### Adjusting the biaxial strain in the (001) plane to set the Fermi velocity of TiRh (P4/mmm)

For TiRh (P4/mmm), the aim was to find the biaxial strain in the (001) plane at which the Fermi velocity came to 3.48 ×10⁵ m/s, to within 0.01 ×10⁵ m/s. This was done by calculations with PBE, using FLEUR MaX-R8.1. Relaxation of the crystal structures had been carried out earlier, with r2SCAN. Only the settings 0, +1.2, +2.4 and +3.6 % were open to calculation.

The first run, at +1.2 %, gave 3.52 ×10⁵ m/s. As the result lay above the target and the direction was not yet known, a second run was made at +2.4 %. This gave 3.48 ×10⁵ m/s. With this value inside the tolerance, the search was complete after two runs.